### Screening crystals that contain hafnium by formation energy

Among 11 crystals that contain hafnium, we want one whose formation energy is -2.135 eV/atom, within 0.100 eV/atom. The formation energy is calculated for each candidate in turn, with PBEsol in VASP 6.6.1.

From earlier calculations, the candidates have the following values of mean nearest-neighbour distance:

| candidate | structure | mean nearest-neighbour distance (Å) |
|---|---|---|
| HfSnPb2O6 | P4mm | 2.138 |
| ZrHfSi2O8 | P2 | 1.817 |
| HfTi2Nb2N5 | R-3m | 2.150 |
| ZrHfNbPb3O9 | P3m1 | 2.126 |
| HfWSi4 | P2/c | 2.531 |
| HfPtRuSi2 | I-4m2 | 2.455 |
| Hf2Si3N5 | I4/mmm | 1.896 |
| HfTaC2 | R-3m | 2.245 |
| ZrHfSi2 | Pm | 2.579 |
| RbScHf2O6 | P4/mmm | 2.112 |
| Hf5MoC4 | P-3m1 | 2.201 |

For crystals that contain hafnium, earlier results point to a trend: the mean nearest-neighbour distance and the formation energy mostly rise together. So a larger mean nearest-neighbour distance suggests a higher formation energy, and we pick accordingly. For the first candidate, ZrHfSi2O8, the formation energy is -3.018 eV/atom. Below target, so on to ZrHfNbPb3O9, where the mean nearest-neighbour distance is larger (2.126 Å). It gives -2.416 eV/atom. A linear estimate from the last two points lands at about 2.270 Å for mean nearest-neighbour distance. The closest remaining candidate is HfTaC2 (2.245 Å), which gives -0.898 eV/atom. Linear estimate from the last two results: a mean nearest-neighbour distance of about 2.148 Å. Among the candidates left, HfTi2Nb2N5 is closest (2.150 Å) and gives -1.659 eV/atom. The result is above target, so a smaller mean nearest-neighbour distance is called for. HfSnPb2O6 has 2.138 Å and comes out at -2.075 eV/atom. This is the crystal we were looking for, so the search stops after five runs.